Finding the biaxial strain in the (001) plane that gives BaMn2As2 (I4/mmm) the strain normal to the plane we want

I searched for the biaxial strain in the (001) plane at which the strain normal to the plane of BaMn2As2 (I4/mmm) is -0.700 %, give or take 0.100 %, using CHGNet 0.3.0 in the chgnet package. Keep in mind that the calculations can only be done at -1, -0.5, +0.5 and +1 %.

I started at -0.5 %, which gave 0.698 %. With the current value too high, and given that a crystal that is stretched in a plane usually gets thinner across it, the sensible next step was +1 %. It produced -1.446 %.

From a linear estimate through the last two runs, the target should be at about +0.48 %. At +0.5 %, the nearest available setting, the result was -0.728 %. This lands close enough to the target of -0.700 %, and the search ended after three runs.